## Search among crystals that contain aluminium for a given minimum direct gap

Which of 10 crystals that contain aluminium has a minimum direct gap of 4.3 eV, within 0.2 eV? Candidates are calculated one at a time with PBE in FLEUR. Structure relaxation was done separately, with r2SCAN. Each candidate is listed with its known mean atomic mass:

<table>
<tr><th>candidate</th><th>structure</th><th>mean atomic mass (u)</th></tr>
<tr><td>AlIn2AsP2</td><td>P3m1</td><td>65.58</td></tr>
<tr><td>Al2O3</td><td>R-3c</td><td>20.39</td></tr>
<tr><td>BaZrAl2O6</td><td>I-42m</td><td>37.85</td></tr>
<tr><td>AlP</td><td>zinc blende</td><td>28.98</td></tr>
<tr><td>AlAs</td><td>zinc blende</td><td>50.95</td></tr>
<tr><td>YSc2AlN4</td><td>R3m</td><td>32.73</td></tr>
<tr><td>Al2InSb2As</td><td>Cm</td><td>81.20</td></tr>
<tr><td>AlN</td><td>zinc blende</td><td>20.49</td></tr>
<tr><td>AlSb</td><td>zinc blende</td><td>74.37</td></tr>
<tr><td>Al5BN6</td><td>R3</td><td>19.15</td></tr>
</table>

Earlier results for crystals that contain aluminium indicate that those with a higher mean atomic mass mostly have a smaller minimum direct gap, and the search uses this.

The search starts with AlAs, whose minimum direct gap comes out as 2.0 eV. Since the value is too low, the next candidate is AlN, whose mean atomic mass is lower (20.49 u). Result: 4.2 eV. This crystal is the one sought, and the search ends.